### Worked problem: a target elastic constant C12 among crystals that contain palladium

Sought is a crystal among 13 crystals that contain palladium whose elastic constant C12 lies within 4.00 GPa of 72.01 GPa. Calculations use MACE-MPA-0 in MACE, one candidate after another. Known volumes per atom of the candidates, from earlier calculations, are listed below.

| candidate | volume per atom (Å³) |
|---|---|
| NiPd2RuGe2 (P-4m2) | 14.77 |
| YPdBi (half-Heusler) | 25.42 |
| CoNiPd2 (P3m1) | 13.41 |
| Pd5Pt3Si4 (P3m1) | 15.38 |
| FeNi3Pd2 (P4mm) | 12.73 |
| Co2PdRu2Si10 (R3m) | 14.48 |
| AgAuPd2Ge2 (P3m1) | 17.00 |
| AuPdSnBi (P3m1) | 23.48 |
| Pd3RuSi3Ge (R3) | 14.03 |
| PdS (P4_2/mmc) | 19.34 |
| EuPdRuAs2 (P4/nmm) | 19.33 |
| AgAuPd2Sn (P3m1) | 19.59 |
| PdSnSe (P2_13) | 21.87 |

Since earlier results for crystals that contain palladium mostly pair a larger volume per atom with a lower elastic constant C12, this trend directs the search.

Starting with Pd5Pt3Si4, the result is 144.62 GPa. Above the target: a larger volume per atom is needed, and AuPdSnBi, at 23.48 Å³, gives 73.23 GPa. Match found. The search is complete after two runs.